# The pressure at which InGeBiTe4 (I-4m2) reaches a given change in volume per atom

Let us ask at what pressure the change in volume per atom of InGeBiTe4 (I-4m2) equals −4.86 %, allowing a tolerance of 0.50 %. The answer comes from calculations with PBE, made in GPAW 26.7.0. Calculations are available only at the following settings: 2, 4, 6 and 8 GPa.

The search starts at 6 GPa, where the calculation gives −11.43 %. Too low, then. To learn which way the value moves, a second run is made at 2 GPa, yielding −4.66 %. So 2 GPa is the setting we sought: it gives −4.66 %, close enough to −4.86 %.